This search looked for a crystal among 11 crystals that contain phosphorus whose elastic constant C13 was 83 GPa to within 4 GPa. Each candidate was calculated separately with PET-OMat-S in UPET.

The following values of formation energy, one per candidate, came from earlier calculations.

| candidate | formation energy (eV/atom) |
|---|---|
| Mn2P (I4/mcm) | -0.3428 |
| Al4InAs2P3 (R3m) | -0.4803 |
| ZnCo6P4 (P-6m2) | -0.5373 |
| Al2BiP (P3m1) | -0.1341 |
| CdSnSbP (R3m) | -0.0429 |
| Ga2InAsP2 (I-4m2) | -0.3128 |
| Ga3In2As4P (R3m) | -0.2614 |
| AlGa2PN2 (P3m1) | -0.3982 |
| Mn3Ru3AsP2 (P-6) | -0.4262 |
| Ga5SbP6 (P3m1) | -0.2492 |
| Ga2In3P5 (R3m) | -0.2754 |

The choice was guided by earlier results for crystals that contain phosphorus: in most of them, a higher formation energy came with a lower elastic constant C13. The first calculation, for ZnCo6P4, gave 147 GPa. Since the last result exceeded the target, Mn2P was tried next, as its formation energy of -0.3428 eV/atom was higher. It gave 81 GPa. Its result lay close enough to the target of 83 GPa, so this was the crystal that was looked for.